Searching crystals of space group Cmm2 for a wanted formation energy

I want to find which of 8 crystals of space group Cmm2 has a formation energy of -0.70 eV/atom, within 0.03 eV/atom. I calculate the formation energy one candidate at a time with optB88-vdW in CP2K 2026.2.

I list the volume per atom of each candidate here, as known from earlier calculations.

| candidate | volume per atom (Å³) |
|---|---|
| Ta2NbW3 | 17.0 |
| SiGe2Sn3C2 | 21.0 |
| Ta2W3Mo | 16.7 |
| Ta2ReW3 | 16.5 |
| AlBN2 | 12.0 |
| B2AsN | 14.2 |
| ScBN2 | 13.3 |
| InBN2 | 14.5 |

In earlier results for crystals of space group Cmm2, the volume per atom and the formation energy mostly rise together, with a larger volume per atom usually meaning a higher formation energy. This guides my choice.

The first candidate is Ta2W3Mo, and its formation energy comes out as -0.04 eV/atom. The result is too high. Next is ScBN2, whose volume per atom is smaller at 13.3 Å³, and it gives -0.71 eV/atom. This is the crystal I was looking for.